At which biaxial strain in the (0001) plane does the volume per atom of MgGaInO4 (R3m) come to 11.25 Å³, within 0.02 Å³? I answered this with calculations using LDA in VASP. Only -1.6, -0.8, 0, +0.8 and +1.6 % can be used as settings.

The first run, at 0 %, gives 11.35 Å³.

The value so far is too high. Since stretching a crystal usually gives it more volume, I moved to -0.8 %, which gave 11.25 Å³.

This falls within the tolerance, which ends the search after two runs.